# The lattice parameter a of TiSi2 (Fddd) as a function of share of Si replaced by Ga

We searched for the share of Si replaced by Ga that brings the lattice parameter a of TiSi2 (Fddd) to 4.804 Å within 0.004 Å, calculating each setting with PET-OMat-S in UPET. The available runs are restricted to 0, 4.17, 6.25 and 25 %, and intermediate settings were not computed.

Starting at 6.25 %, we obtain 4.823 Å. The value is above the target, but a single run gives no direction, so we tried 4.17 % next and obtained 4.817 Å. The change was in the right direction but too small, and the next run, at 0 %, goes further. It gives 4.805 Å. This lies within the tolerance around the target of 4.804 Å, so the search ends after three runs.